The task is to find a pressure for FeCo2Te4 (C2/m). At that pressure, the maximum atomic spin moment should be 0.60 μB, within 0.05 μB. Calculations with PBE in VASP 6.6.1 answer this. The settings at which a calculation may be performed are restricted to 0, 2.5, 5 and 10 GPa.

Start at 0 GPa. The result is 1.27 μB. The first value was too high. It came from a setting at the end of the range. Every other setting lies on the same side. We try 2.5 GPa and get 0.95 μB. Draw a straight line through the last two results. It meets the target near 5.2 GPa. The closest setting is 5 GPa, which gives 0.75 μB. The value moved toward the target. It did not reach it. A run at 10 GPa, further in the same direction, gives 0.50 μB. The search ends without a match. 5 GPa and 10 GPa are neighbouring settings. Their results bracket 0.60 μB. Both miss the tolerance. 10 GPa comes closest, with 0.50 μB. Linear interpolation puts the target at about 8.0 GPa.